# Searching among crystals of 5 elements for a target transverse speed of sound

Which of the 14 crystals of 5 elements reaches a transverse speed of sound of 3.554 km/s, within 0.060 km/s? The candidates are calculated in turn with MACE-MPA-0, using MACE 0.3.16.

Values of the volume per atom from earlier calculations are available for all candidates and are listed below.

```
candidate       structure  volume per atom (Å³)
Ba4TiNbSn2O12      I4/mmm                14.300
BaSrLi8B4O12         Cmmm                11.537
BaNaTiBiO6          F-43m                13.878
HfTa2NbV2C4            Pm                12.294
Mn2Cu4SiGeS8           Pm                19.079
LiZrTiBiO6             Cm                15.443
Na3Al2AgB2S8           C2                19.555
La3Y3TaNbSe14          P1                26.977
CsRbAl2As2O7         Imm2                19.002
LaNbSiGeO8          I-4m2                12.814
ZrHfTi2Cr2N6           C2                10.105
LaLuScAlO6             R3                12.935
Al2GaIn3Sb3As3         Pm                29.481
Mn2Fe2CoNiPt2          Pc                13.002
```

Earlier results for crystals of 5 elements show that those with a larger volume per atom mostly have a lower transverse speed of sound. This guides the choice of the next candidate.

Starting with Na3Al2AgB2S8, the transverse speed of sound is found to be 2.768 km/s. Since the value lies below the target, HfTa2NbV2C4 follows, with its smaller volume per atom of 12.294 Å³. It yields 3.221 km/s. The result falls short of the target. The next candidate therefore has a smaller volume per atom: ZrHfTi2Cr2N6 (10.105 Å³), which gives 3.539 km/s. Since this is within the tolerance, this crystal is the one that was looked for.